Which of 12 films that contain antimony has a surface energy of 0.969 J/m², within 0.030 J/m²? To answer this, the surface energy was calculated for one candidate at a time with PBE in VASP 6.6.1.

Earlier calculations provide the mean nearest-neighbour distance of each candidate, as given in the table below.

```
candidate           crystal structure    film  mean nearest-neighbour distance (Å)
BaCuSbF(100)                   P4/nmm   9.0 Å                                 2.60
KSbS2(001)                       C2/c  14.8 Å                                 2.64
B2SbAs(11-20)                     R3m   5.4 Å                                 2.10
In3Sb2P(100)                    I-4m2   6.8 Å                                 2.73
Ga5SbAs4(11-20)                   R3m   4.1 Å                                 2.46
InSb(10-10)                  wurtzite  12.1 Å                                 2.84
Al3GaSb3As(11-20)                 R3m   6.5 Å                                 2.61
AlNi2Sb(110)                     Pmm2   7.2 Å                                 2.45
Al3Sb2As(11-20)                  P3m1   6.4 Å                                 2.58
Al2In3SbAs4(11-20)                R3m   6.5 Å                                 2.58
AlGaInSb3(11-20)                 P3m1   4.5 Å                                 2.68
PdSb2(001)                       Pa-3   9.8 Å                                 2.66
```

The choice of candidates was guided by earlier results for films that contain antimony, in which those with a larger mean nearest-neighbour distance mostly show a lower surface energy.

1. For AlGaInSb3(11-20), the first candidate, the result is 0.345 J/m².
2. Since the value is below the target, the next choice is AlNi2Sb(110), whose mean nearest-neighbour distance is smaller at 2.45 Å. The result is 0.611 J/m².
3. Next, B2SbAs(11-20) is chosen, since its mean nearest-neighbour distance of 2.10 Å lies nearest to 2.14 Å, where a straight line through the last two results meets the target. It gives 1.187 J/m².

Based on the results so far and the rule guiding the search, the sought crystal should have a mean nearest-neighbour distance between 2.10 Å and 2.45 Å. None of the untried candidates falls in this interval, so the search ended without a match after three runs. The closest result was that of B2SbAs(11-20), at 1.187 J/m².